**Finding the strain along [111] under uniaxial stress that gives NaF (rock salt) the volume per atom I want**

The aim is to locate the strain along [111] under uniaxial stress for which the volume per atom of NaF (rock salt) comes to 11.936 Å³ within 0.008 Å³, using PET-OMAD-S+D3(BJ) in UPET. Only -1, 0, +1 and +2 % are available as settings for the runs.

The search begins at 0 %, which gives 11.994 Å³.

The value so far is too high, and since stretching a crystal usually gives it more volume, the next setting to try is -1 %, which gives 11.941 Å³. That meets the target within the tolerance, so we can stop here.